We look for a crystal among 17 crystals that contain tungsten whose density is 17.827 g/cm³, within 0.400 g/cm³. The density is calculated with EAM, using LAMMPS 22 Jul 2025, for one candidate after the other.

The following table shows the known mean atomic mass of each candidate.

```json
[
  {"candidate": "Ag3W4 (Fmm2)", "mean atomic mass (u)": 151},
  {"candidate": "ReW4 (R-3m)", "mean atomic mass (u)": 184},
  {"candidate": "TaW (P4/nmm)", "mean atomic mass (u)": 182},
  {"candidate": "Ta2WMo2 (C2/m)", "mean atomic mass (u)": 148},
  {"candidate": "Pd4W (I4/m)", "mean atomic mass (u)": 122},
  {"candidate": "WMo4 (Fmmm)", "mean atomic mass (u)": 114},
  {"candidate": "Pt3W (I4/mmm)", "mean atomic mass (u)": 192},
  {"candidate": "Ta8W (I4/mmm)", "mean atomic mass (u)": 181},
  {"candidate": "TaW6Mo (P2/m)", "mean atomic mass (u)": 172},
  {"candidate": "Fe8W3Mo (P3m1)", "mean atomic mass (u)": 91},
  {"candidate": "Ta3WMo3 (R3m)", "mean atomic mass (u)": 145},
  {"candidate": "TaWMo6 (Pm)", "mean atomic mass (u)": 118},
  {"candidate": "Ni8W (I4/mmm)", "mean atomic mass (u)": 73},
  {"candidate": "TiTa2W3 (P2/m)", "mean atomic mass (u)": 160},
  {"candidate": "TaW5Mo2 (I4/mmm)", "mean atomic mass (u)": 162},
  {"candidate": "TiW (R3)", "mean atomic mass (u)": 116},
  {"candidate": "Ta2WMo2 (Fmmm)", "mean atomic mass (u)": 148}
]
```

Earlier results for crystals that contain tungsten show that those with a higher mean atomic mass mostly have a higher density. We use this to guide the choice of the next candidate.

The first candidate is Ta2WMo2 (Fmmm), with a density of 14.797 g/cm³. The value falls short of the target, so we go to a higher mean atomic mass. For TaW (mean atomic mass 182 u), the result is 18.064 g/cm³. With a result this close to 17.827 g/cm³, this crystal is the answer, found after two runs.